# Picking a candidate from crystals that contain tin with a given shear modulus

To find which of 17 crystals that contain tin has a shear modulus of 15.28 GPa within 2.00 GPa, I calculated the shear modulus for one candidate at a time with PET-OMat-S in UPET. From earlier calculations we already know the mean nearest-neighbour distance of each candidate:

| candidate | mean nearest-neighbour distance (Å) |
|---|---|
| Fe3SnC (Pm-3m) | 2.070 |
| WSnS4 (Imma) | 2.451 |
| CoAgSn (I4/mmm) | 2.651 |
| GeSnSeS (R3m) | 2.719 |
| HfGe2Sn (P-4m2) | 2.672 |
| Co2NiSn2S2 (C2/m) | 2.318 |
| Si3Ge5Sn2 (Cm) | 2.473 |
| Cu3AuSn4 (C2/m) | 2.642 |
| Ni3Ag2Sn2 (C2/m) | 2.582 |
| HfSnC2 (P3m1) | 2.186 |
| CuAgPtSn (F-43m) | 2.794 |
| Si3GeSn2 (P3m1) | 2.499 |
| V2GeSnH2 (Pmm2) | 2.110 |
| Mg4SiSn3As8 (P3m1) | 2.527 |
| Si5GeSn2 (R3m) | 2.443 |
| MnRh2Sn (Heusler) | 2.725 |
| Si3Sn (R3m) | 2.427 |

Earlier results for crystals that contain tin show that those with a larger mean nearest-neighbour distance mostly have a lower shear modulus. That is a useful guide when choosing the next candidate.

First up is Fe3SnC, with a shear modulus of 116.40 GPa. The result is above the target, so I moved to a crystal with a larger mean nearest-neighbour distance, namely CuAgPtSn (2.794 Å). That gives 14.01 GPa. So this crystal is the one, found after two runs.